We search for the share of S replaced by Se that brings the lattice parameter a of ZnCd4S5 (Cm) to 13.4351 Å ± 0.0300 Å, using PET-OMAD-S in UPET 0.3.1. Only 0, 20, 60, 80 and 100 % can be used as settings for the runs.

The first run, at 100 %, gives 14.0489 Å. Too high a value from the first run, made at the outermost setting, leaves one side to search. Running 80 % next yields 13.9501 Å. The last step went the right way but not far enough. Going further, to 60 %, gives 13.8525 Å. The change was in the right direction but too small, so the next run is at 20 %. It gives 13.5419 Å. The last two runs, joined by a straight line, point to about 6 %. At 0 %, the nearest setting available, the result is 13.4369 Å. The tolerance is met, and the search concludes.